### Finding the biaxial strain in the (001) plane at which FeNi2Pt (Pmmm) reaches a target density of states near the Fermi level

Calculations with AM05 in SIESTA 5.4.2 are used to find the biaxial strain in the (001) plane at which the density of states near the Fermi level of FeNi2Pt (Pmmm) equals 0.993 states/eV per atom within 0.007 states/eV per atom. The calculations start from structures already relaxed with LDA. The choice is limited to -2.4, -1.2, 0, +1.2 and +2.4 %, since calculations are possible at these settings and at no others.

A first run at 0 % yields 1.053 states/eV per atom. Since the result is too high and a single run says nothing about direction, -2.4 % is tried next. The result is 0.973 states/eV per atom. Since the target falls between the results at -2.4 % and 0 %, the next run is at -1.2 %, between them. It gives 1.010 states/eV per atom. The search ends without a match. The target of 0.993 states/eV per atom lies between the results for -2.4 % and -1.2 %, which are adjacent settings, yet both miss the tolerance. Of the two, -1.2 % comes closest with 1.010 states/eV per atom. Linear interpolation puts the target near -1.8 %.